Using r2SCAN in the unnamed plane-wave code, runs at several settings of the strain along [100] under uniaxial stress are made until the density of CdSbS2Br (C2/m) lies within 0.01 g/cm³ of 4.93 g/cm³. The available settings are limited to -3, -1.5, 0, +1.5 and +3 %.

A first calculation at -3 % gives 5.05 g/cm³. The value so far is too high. Since stretching a crystal usually lowers its density, the next setting is 0 %, which gives 4.97 g/cm³. The last two runs, joined by a straight line, point to about +1.5 %. At +1.5 %, the nearest available setting, the result is 4.93 g/cm³. At +1.5 % the value is 4.93 g/cm³, which meets the target of 4.93 g/cm³. The search took three runs.